# The minimum direct gap across crystals that contain germanium and a match to the target

My goal was to find, among 14 crystals that contain germanium, one whose minimum direct gap comes to 1.7 eV within 0.2 eV. I ran PBEsol+D3(BJ) calculations in GPAW 26.7.0 for one candidate at a time. Before these calculations I had relaxed the crystal structures with PBEsol. These are the candidates, each with its known mean atomic mass:

| candidate | structure | mean atomic mass (u) |
|---|---|---|
| Ge3SnO8 | P2 | 39 |
| SiGeO4 | P-42_1m | 27 |
| GeTe2O6 | P2_1/c | 47 |
| SiGeSn2O8 | Cmmm | 39 |
| Si2GeO6 | C2 | 25 |
| SiGeO4 | P2_12_12 | 27 |
| Ge3N4 | P6_3/m | 39 |
| Cs2GeSnCl6 | P4/mmm | 67 |
| SiGeSnSe6 | P2 | 77 |
| GeS2 | I-42d | 46 |
| SiGe5Sn3C9 | P31m | 48 |
| SiGeO4 | C2/m | 27 |
| Si3Ge3N8 | R3 | 30 |
| GeO2 | P4_12_12 | 35 |

I chose with one rule in mind: for crystals that contain germanium, earlier results show the mean atomic mass and the minimum direct gap mostly move in opposite directions, so a higher mean atomic mass points to a smaller minimum direct gap.

I began with Cs2GeSnCl6 and found a minimum direct gap of 0.2 eV.

That was too low. I tried SiGe5Sn3C9 next, with a mean atomic mass of 48 u, which is lower, and found 1.8 eV.

So this is the crystal I was looking for, and I stopped after two runs.